Finding the share of Cu replaced by Pd at which Cu4Ag3Pt (Pmm2) reaches a target lattice parameter a

At which share of Cu replaced by Pd does the lattice parameter a of Cu4Ag3Pt (Pmm2) reach 3.880 Å, within 0.003 Å? We answer this with PET-MAD-S 1.6 calculations in UPET. We can only run the calculation at 0, 6.25, 12.5 and 25 %. No other settings are available.

We begin with 12.5 % and obtain 3.888 Å. This is too high. One run does not show which way to go, so we try 25 %. It gives 3.921 Å. This moved away from the target. The next run is at 6.25 %, on the other side. The result is 3.881 Å. The result lies within the tolerance of the target value. We stop.

The table below lists all runs in the order they were made.

\begin{tabular}{lr}
\hline
share replaced (\%) & a (Å) \\
\hline
12.5 & 3.888 \\
25 & 3.921 \\
6.25 & 3.881 \\
\hline
\end{tabular}